Exercise: adjusting the biaxial strain in the (001) plane to set the density of Al2NiRu (P4/mmm)

The task is to find the biaxial strain in the (001) plane at which Al2NiRu (P4/mmm) has a density of 7.130 g/cm³, within 0.030 g/cm³. The calculations are carried out with PET-OMat-S in UPET 0.3.1. The runs are restricted to -3, -1.5, 0, +1.5 and +3 %, and no other settings can be used.

We start at 0 %, which gives 6.897 g/cm³. The value so far is too low. Since stretching a crystal usually lowers its density, the next setting should be -3 %, which gives 7.129 g/cm³. The target of 7.130 g/cm³ is met within the tolerance, and the search ends here.